Which of 8 crystals that contain platinum has a density of states near the Fermi level of 0.69 states/eV per atom, within 0.02 states/eV per atom? Calculations in Elk with PBE answer this, one candidate after another. The crystal structures had been relaxed beforehand with a different method, r2SCAN. We know the mean atomic mass of each candidate in advance. The table shows these values.

```
candidate,mean atomic mass (u)
PtW (Pmma),189
VPt2 (Immm),147
AlPt (R-3m),111
YPt3B (Pm-3m),137
Pt3Sn (Cu3Au type),176
Ag3Pt (Cu3Au type),130
AlPt (CsCl type),111
TaPtIrW (Pmm2),188
```

We use a rule from earlier results for crystals that contain platinum. In these crystals, the density of states near the Fermi level mostly rises with the mean atomic mass. So a higher mean atomic mass points to a higher density of states near the Fermi level. YPt3B is the first candidate. It gives a density of states near the Fermi level of 0.59 states/eV per atom. This is below the target. A higher mean atomic mass should help. VPt2 has a mean atomic mass of 147 u, and its result is 0.69 states/eV per atom. The value meets the target of 0.69 states/eV per atom. The search ends with this crystal.